The question is simple: for which biaxial strain in the (110) plane does the density of ZnHg4Te5 (I-4m2) come to 7.18 g/cm³, within a margin of 0.01 g/cm³? Calculations with AM05 in SIESTA supply the answer. Only certain settings are open to the calculations here, namely 0, +0.75, +1.5 and +2.25 %.

A first calculation at 0 % comes out at 7.22 g/cm³. At this point the value is too high. It is well established that stretching a crystal usually lowers its density, so +1.5 % is the sensible next step. It gives 7.14 g/cm³. On a straight line through the last two points, the target falls at about +0.75 %. The closest setting we can use is +0.75 %, and it yields 7.18 g/cm³. The search is over: the run at +0.75 % gives 7.18 g/cm³, which meets the target of 7.18 g/cm³. It took three runs.